The question is which biaxial strain in the (001) plane gives HfNb2Pb3O9 (Cmmm) a strain normal to the plane of 0.661 %, within 0.060 %. It is answered by calculations with WC, carried out in SIESTA. Calculations are available only at the following settings: -1, -0.5, +0.5 and +1 %.

The first run, at -0.5 %, gives 0.316 %. The next run uses -1 % and gives 0.646 %. This choice follows from the value so far being too low, since a crystal that is stretched in a plane usually gets thinner across it. As this falls within the tolerance, the search is complete.